Exercise: which of 13 crystals that contain iridium has a mean nearest-neighbour distance of 2.3104 Å, within 0.0200 Å? The mean nearest-neighbour distance is calculated with PBEsol in VASP, one candidate at a time. For every candidate we already know the mean atomic mass. The table gives it.

\begin{tabular}{lr}
\hline
candidate & mean atomic mass (u) \\
\hline
IrRe3 (I4/mmm) & 188 \\
Ta2AlIr (Pmmm) & 145 \\
TiCuIrW (P4mm) & 122 \\
MnGa4Ir3 (Im-3m) & 114 \\
Na4IrRuO6 (C2) & 40 \\
NbIr2MoSi2 (Pmn2\_1) & 105 \\
Co5Ir (C2/m) & 81 \\
Co3Ir2Si10 (R-3m) & 56 \\
TaIr3 (Cu3Au type) & 189 \\
Li2GaIr (F-43m) & 69 \\
HfTiIr2Si4 (Pm) & 90 \\
IrMo (R-3m) & 144 \\
Ir8SiGe3 (Pmm2) & 149 \\
\hline
\end{tabular}

What do earlier results tell us? For crystals that contain iridium, the mean nearest-neighbour distance is mostly larger when the mean atomic mass is higher. We pick candidates with this in mind. The search begins with Ta2AlIr, which gives 2.7363 Å. The value is above the target. The next candidate should have a lower mean atomic mass. We take Na4IrRuO6, whose mean atomic mass is 40 u. The result is 2.1026 Å. Draw a straight line through the last two points. It meets the target near a mean atomic mass of 74 u. The closest remaining candidate is Li2GaIr (69 u). The result is 2.5622 Å. By a linear estimate, the target needs a mean atomic mass of about 53 u. The nearest crystal left is Co3Ir2Si10, with 56 u. Its value is 2.3011 Å. This matches the target of 2.3104 Å, so this crystal is the answer.